**Selecting from crystals of space group Cm for a required formation energy**

This section describes a search over 11 crystals of space group Cm. The target is a formation energy of -0.13 eV/atom, with a tolerance of 0.03 eV/atom, and each formation energy is computed with MACE-MPA-0 in MACE, one candidate at a time.

Earlier calculations provide the mean nearest-neighbour distance of every candidate, as summarized in the following table.

```
candidate,mean nearest-neighbour distance (Å)
InCd2AgSe4,2.64
AlGa3In2As6,2.51
Ge2BiSbTe5,2.87
Al5CoAg,2.54
Al4As3P,2.43
AlGa2N3,1.93
Al5NiCu4,2.45
HfGeSn2N4,2.00
ScBP2,2.13
Ga2In6SbAsP6,2.52
Zr2Ti2SeS7,2.47
```

Earlier results for crystals of space group Cm show that those with a larger mean nearest-neighbour distance mostly also have a higher formation energy. We used this to guide the choice of candidates. Our first candidate, AlGa3In2As6, gives a formation energy of -0.32 eV/atom. To bring the value up, we take InCd2AgSe4, which has a larger mean nearest-neighbour distance (2.64 Å). This gives -0.52 eV/atom. InCd2AgSe4 did not behave as the rule of thumb predicts, so the mean nearest-neighbour distance is not all that counts. The search continues from here. To bring the value up, we take Ge2BiSbTe5, which has a larger mean nearest-neighbour distance (2.87 Å). This gives -0.12 eV/atom. This crystal therefore meets the requirement, which completes the search after three runs.